A screen of crystals that contain bromine by minimum direct gap

Our aim was to find a candidate among 13 crystals that contain bromine with a minimum direct gap within 0.1 eV of 2.0 eV. The calculations were done one crystal at a time in Quantum ESPRESSO 7.5 with WC. The structures we used were relaxed beforehand with a different method, PBEsol.

We already have the mean atomic mass for all candidates. It is given in the following table.

```
candidate,structure,mean atomic mass (u)
La2Br3Cl3,Pm,77.99
Tl3IBr2,P-6m2,149.97
Cs2GePbBr6,Fm-3m,102.51
RbTlBr4,P2_1/c,101.58
Bi4BrNO4,C2/m,99.38
TlPbBrCl2,Pmma,112.48
RbAuBr4,P2_1/c,100.34
In2IBr,Amm2,109.11
BaBrF,P4/nmm,78.74
Cs2SeBr6,Fm-3m,91.58
CsKAgBiBr6,F-43m,96.83
Cs2BrClO6,Cm,47.72
Rb2BrClO6,Cm,38.23
```

Among crystals that contain bromine, earlier results show that a smaller minimum direct gap is mostly found where the mean atomic mass is higher. This guided our choice.

The first candidate is Cs2BrClO6, and its minimum direct gap comes out as 4.0 eV.

This is too high, so next we tried a crystal with a higher mean atomic mass: Cs2SeBr6, whose mean atomic mass is 91.58 u. It gives 2.1 eV.

This matches 2.0 eV within the tolerance, so the search is over.